At which share of S replaced by Se does the lattice parameter c of SnS2 (R-3m) reach 18.2529 Å, within 0.0400 Å? We answer this with r2SCAN+D3(BJ) calculations in VASP. The calculations cover only the settings 0, 33.3, 66.7, 91.7 and 100 %.

We begin at 0 % and obtain 17.9587 Å.

The search begins at one end of the available settings. The result lies below the target, which points the search inward. The run with 66.7 % follows and gives 18.5512 Å.

Drawing a straight line through the last two results, we expect the target at about 33.1 %. The nearest setting we can use is 33.3 %, which yields 18.2684 Å.

With 18.2684 Å at 33.3 %, we reach the target. The search takes three runs in all.